Which thickness of a film with (010) faces gives WP2 (Cmc2_1) a density of states near the Fermi level of 0.331 states/eV per atom? The tolerance is 0.010 states/eV per atom. Runs with PBEsol in VASP settle this. These calculations start from structures relaxed with PBE. The permitted settings are 5.6, 11.2, 16.8 and 22.4 Å. Runs at other settings are not possible.

The first run, at 22.4 Å, gives 0.295 states/eV per atom. The opening run used the extreme setting at one end. Its value lay below the target. The remaining candidates all lie on one side of it. Of these, 11.2 Å comes next. It yields 0.391 states/eV per atom. The runs at 11.2 Å and 22.4 Å lie on either side of the target. A run at 16.8 Å, in between, gives 0.332 states/eV per atom. This value counts as a match for the target of 0.331 states/eV per atom. The search ends here.